Our target is a volume per atom of 17.71 Å³ for Nb (bcc), within 0.05 Å³. We vary the biaxial strain in the (001) plane and calculate each setting with PBEsol in the unnamed plane-wave code. At present the workflow accepts just the settings -3, -1.5, 0, +1.5 and +3 %.

The first run, at -3 %, gives 16.97 Å³.
The current value is too low, and stretching a crystal usually gives it more volume. The next run therefore uses 0 % and returns 17.48 Å³.
Drawing a straight line through the last two results, we expect the target at about +1.4 %. The closest setting we can use is +1.5 %, which gives 17.70 Å³.
The result matches 17.71 Å³ within the tolerance, and the search stops after three runs.